The task is to find the strain along [010] under uniaxial stress at which TaPtAs2Br2 (Pm) has a volume per atom of 22.23 Å³, within 0.01 Å³. The runs use PBE+D3(BJ) in VASP 6.6.1. The set of possible settings is fixed. It consists of -0.5, 0, +0.5 and +1 %.

First run: +1 %, giving 22.41 Å³. Because stretching a crystal usually gives it more volume and the current value is too high, the next setting to try is +0.5 %. This yields 22.36 Å³.

Draw a straight line through the last two results. It meets the target at roughly -0.80 %. Next run: -0.5 %, giving 22.23 Å³. The target was 22.23 Å³. This result is within the tolerance, so the search ends.